The question here is which of 13 antimony-doped crystals has a change in volume per atom of 2.927 %, within 0.200 %. The change in volume per atom is calculated one candidate at a time with r2SCAN in VASP. The table below gives the distance to the site's neighbours of the candidates, as obtained in earlier calculations.

| candidate | crystal structure | defect | mean distance to neighbours (Å) |
|---|---|---|---|
| Nb3Pb | Pm-3n | Sb-doped, cell of 32 atoms | 2.9472 |
| Si5Ge9 | R3m | Sb-doped, cell of 42 atoms | 2.6224 |
| LaRuSi | P4/nmm | Sb-doped, cell of 24 atoms | 2.6672 |
| Cs2SiF6 | Fm-3m | Sb-doped, cell of 36 atoms | 2.0344 |
| Al4SeC2S | I-4 | Sb-doped, cell of 64 atoms | 2.5812 |
| GeCS4 | I-4 | Sb-doped, cell of 30 atoms | 2.5467 |
| Nb3Ge | Pm-3n | Sb-doped, cell of 32 atoms | 2.9400 |
| CdSiP2 | I-42d | Sb-doped, cell of 32 atoms | 2.5741 |
| Al2O3 | R-3c | Sb-doped, cell of 40 atoms | 2.1935 |
| LiPF6 | R-3 | Sb-doped, cell of 32 atoms | 1.8859 |
| PtS | P4_2/mmc | Sb-doped, cell of 32 atoms | 2.6063 |
| SiGe3O8 | C2 | Sb-doped, cell of 24 atoms | 1.9780 |
| CdCu2SnSe4 | I-42m | Sb-doped, cell of 32 atoms | 2.6797 |

Since earlier results for antimony-doped crystals show that a larger distance to the site's neighbours mostly goes with a smaller change in volume per atom, the distance to the site's neighbours serves as a guide in this search.

We start with Sb-doped LiPF6, which gives 5.890 %. This is too high, so a crystal with a larger distance to the site's neighbours is next: Sb-doped GeCS4, whose distance to the site's neighbours is 2.5467 Å. It gives 3.220 %. From a linear estimate through the last two results, the target lies near a distance to the site's neighbours of 2.6192 Å. The closest remaining candidate is Sb-doped Si5Ge9, at 2.6224 Å, which gives 1.526 %. A straight line through the last two results places the target at a distance to the site's neighbours of about 2.5598 Å. The closest remaining candidate is Sb-doped CdSiP2 (2.5741 Å), which gives 3.109 %. This crystal is the one sought, and the search ends with four runs in total.